## Band gap of SrSnO3 (Imma) as a function of share of Sr replaced by Ba: locating a target value

The question addressed here is which share of Sr replaced by Ba gives SrSnO3 (Imma) a band gap of 1.509 eV, to within 0.060 eV. Runs are carried out with AM05 in SIESTA 5.4.2. Structural relaxation was carried out separately, with PBEsol, before the present calculations were run. Calculations can be run only at the following settings: 0, 25, 75 and 100 %.

Starting at 100 % yields 0.445 eV. Next is 75 %, which gives 1.006 eV. It was chosen because the first run, at an extreme of the range, gave a value below the target, so only one side of the range was left to search.

Continuing in the same direction, since the last step did not go far enough, a run at 25 % gives 1.471 eV. That lies within tolerance of the target of 1.509 eV, and the search stops after three runs.